This section finds the strain along [001] under uniaxial stress that gives LaP (rock salt) a uniaxial stress of -1.4 GPa. The tolerance is 0.2 GPa. PBE+D3 calculations in GPAW 26.7.0 are used. The choice of setting is limited to -1.5, -0.75, +0.75 and +1.5 %.

We start at +1.5 %. The result is 2.3 GPa.

The value so far is too high. Since more stretching needs more tensile stress, the next setting is +0.75 %. It gives 1.2 GPa.

From a straight line through the last two points, the target lies at about -1.02 %. The run at -0.75 % gives -1.3 GPa.

The result meets the target of -1.4 GPa within the tolerance. The search ends after three runs.

The table below lists all runs in the order they were made.

| strain (%) | uniaxial stress (GPa) |
|---|---|
| 1.5 | 2.3 |
| 0.75 | 1.2 |
| -0.75 | -1.3 |